The question is which of 13 crystals of two elements has a shear modulus of 95.51 GPa, within 3.00 GPa. The shear modulus is calculated for one candidate at a time with PET-OMat-S in UPET.

The table below lists the mean nearest-neighbour distance for each candidate, taken from earlier calculations.

```
candidate,structure,mean nearest-neighbour distance (Å)
CrFe3,P-6m2,2.429
TaFe3,Fm-3m,2.560
PtSb,NiAs type,2.797
Nb3Sb,Pm-3n,2.738
SnC,zinc blende,2.201
Pt4Ru,Immm,2.734
La2Ag17,R-3m,2.875
ThP2,Pnma,2.742
HfMo2,cubic Laves,2.829
Nb3Al5,P4/mmm,2.784
Co2Cu,P2/m,2.471
YHg,R-3m,3.169
ScN,rock salt,2.259
```

The choice draws on earlier results for crystals of two elements: those with a larger mean nearest-neighbour distance mostly show a lower shear modulus.

First in line is ScN, whose shear modulus is 151.79 GPa.

The value lies above the target, so the search turns to a larger mean nearest-neighbour distance and takes Pt4Ru, at 2.734 Å. This gives 90.25 GPa.

Since the result is below the target, the next candidate has a smaller mean nearest-neighbour distance. The choice is TaFe3 (2.560 Å), which gives 69.67 GPa.

Against the rule of thumb, TaFe3 takes the result further from the target. The mean nearest-neighbour distance alone does not decide, and the search goes on. With the result too low, CrFe3 is chosen for its smaller mean nearest-neighbour distance of 2.429 Å. It yields 95.08 GPa.

Its value matches the target of 95.51 GPa within the tolerance, so the search ends here.